Selecting among crystals that contain aluminium by elastic constant C33

Among 11 crystals that contain aluminium, one is sought whose elastic constant C33 is 328.39 GPa, within 9.00 GPa. Each candidate is calculated in turn, using PBE in SIESTA 5.4.2. The following table collects known values. It lists the formation energy of each candidate, as found in earlier calculations.

| candidate | formation energy (eV/atom) |
|---|---|
| AlIn2Bi3 (P3m1) | 0.0292 |
| GaAlAs2 (P3m1) | -0.4251 |
| Ti2Al3 (R-3m) | -0.1126 |
| Al3SbAs2 (P3m1) | -0.3662 |
| Al3Sb2As (P3m1) | -0.2607 |
| AlSb (wurtzite) | -0.1893 |
| YScAlN3 (P3m1) | -1.6754 |
| TiAl6W (P4/mmm) | -0.2799 |
| Al6P5N (P31m) | -0.6980 |
| GaAlP2 (P-4m2) | -0.5333 |
| Al3AsP2 (P3m1) | -0.5962 |

The choice is guided by earlier results. For crystals that contain aluminium, those with a higher formation energy mostly show a lower elastic constant C33.

The first candidate is Al3AsP2. Its elastic constant C33 comes out as 153.69 GPa. This is too low. So the next candidate should have a lower formation energy. It is YScAlN3, with a formation energy of -1.6754 eV/atom. It gives 411.76 GPa. The result is too high. The next candidate is Al6P5N, with a higher formation energy of -0.6980 eV/atom. It gives 188.90 GPa. No crystal met the target. The search rule and the computed values together suggest a formation energy of -1.6754 eV/atom to -0.6980 eV/atom. Every untried candidate lies outside this range. In total, three runs were made. The closest result was 411.76 GPa, obtained for YScAlN3.